# Which of the crystals of space group Fm-3m meets the longitudinal speed of sound target

This search goes through 14 crystals of space group Fm-3m, one at a time, until one shows a longitudinal speed of sound of 4.598 km/s within 0.200 km/s. Method: PET-OMAD-S in UPET 0.3.1.

The candidates, with mean nearest-neighbour distance as known from earlier calculations:

\begin{tabular}{lr}
\hline
candidate & mean nearest-neighbour distance (Å) \\
\hline
NbMo3 & 2.737 \\
Cs2InAgCl6 & 2.773 \\
Cr3W & 2.524 \\
Mg6SiTe2C & 2.449 \\
Cs2InAgBr6 & 2.935 \\
Na6CdI8 & 3.100 \\
Ba2YNbO6 & 2.211 \\
K2TaSbO6 & 2.151 \\
CuW2O6 & 2.004 \\
TaNb3 & 2.837 \\
Cs2AgSbCl6 & 2.861 \\
Ba3Sr & 4.180 \\
Cu6AuPd & 2.603 \\
ZrHf6InN8 & 2.258 \\
\hline
\end{tabular}

In crystals of space group Fm-3m, mean nearest-neighbour distance is a useful guide, since earlier results mostly pair a larger mean nearest-neighbour distance with a lower longitudinal speed of sound.

A first calculation for Na6CdI8 gives 2.485 km/s.

To raise the result, the next crystal has a smaller mean nearest-neighbour distance: Mg6SiTe2C, at 2.449 Å. Its calculation gives 5.207 km/s.

Following a straight line through the last two results, a mean nearest-neighbour distance of about 2.595 Å should fit. Cu6AuPd, with 2.603 Å, is the nearest remaining and gives 4.575 km/s.

The search ends here, with this crystal as the answer.